Effect of biaxial strain in the (100) plane on the density of Sr2WO4 (I4/mmm)

The target is a density of 6.886 g/cm³ for Sr2WO4 (I4/mmm), within 0.010 g/cm³. To find the biaxial strain in the (100) plane that gives it, runs with vdW-DF3-opt2 in Quantum ESPRESSO were made. Only the following settings are available for the runs: 0, +1, +2 and +3 %.

A first run at +2 % results in 6.955 g/cm³. It is known that stretching a crystal usually lowers its density. As the current value is too high, the next setting is +3 %, and it gives 6.879 g/cm³. This lies within the tolerance, and the search ends here. By interpolation, the value of exactly 6.886 g/cm³ corresponds to about +2.91 %.